The question is what biaxial strain in the (0001) plane brings the volume per atom of VB2 (P6/mmm) to 7.35 Å³, give or take 0.02 Å³. It is settled by PBEsol calculations in Quantum ESPRESSO. The available settings are -3, -2, -1 and 0 %, and no others.

The search begins at 0 %, which gives 7.67 Å³. The value so far is too high. Since stretching a crystal usually gives it more volume, the next setting is -2 %, on the side this points to. It gives 7.44 Å³. On a linear estimate the target lies at about -2.8 %. The nearest setting that can be used is -3 %. It gives 7.34 Å³. This is close enough, and the search ends.

The runs so far, listed in the order in which they were carried out.

```
strain (%),volume per atom (Å³)
0,7.67
-2,7.44
-3,7.34
```